We look for the biaxial strain in the (100) plane that brings the strain normal to the plane of Ba2Zn3As2O2 (I4/mmm) to 1.9 %, within 0.3 %, using PBEsol calculations in Quantum ESPRESSO 7.5. We can compute the crystal only at -3, -1.5, +1.5 and +3 %.

A first calculation at +3 % yields −1.9 %. So far the result is too low, and physics points the way: a crystal that is stretched in a plane usually gets thinner across it. The search therefore tries +1.5 % and obtains −1.0 %. A straight line through the last two runs reaches the target at about −3.3 %. The nearest available setting is −3 %, and it gives 2.5 %. The target sits somewhere between −3 % and +1.5 %. A run at −1.5 % returns 1.1 %. Neither −3 % nor −1.5 % hits the target within the tolerance, although these neighbouring settings bracket 1.9 %. The closest result belongs to −3 %, at 2.5 %. Drawing a straight line between the two gives an estimate of about −2.4 % for where the target lies.